The aim of this experiment is to find the number of layers at which MoS2 (P6_3/mmc) has an ionisation energy of 5.64 eV, with a tolerance of 0.03 eV. The runs use r2SCAN+rVV10 in VASP. The geometries come from a prior relaxation with PBE+D3(BJ), a method other than the one used for the properties. Within this protocol, a run can be made at each of 1, 2, 3 and 4 layers, and at no setting outside this list.

The first run, at 3 layers, gives 5.50 eV. The result falls short of the target. With only one run the direction is unclear, so 2 layers is tried as a second point and gives 5.63 eV. That is within the tolerance, and no further run is needed.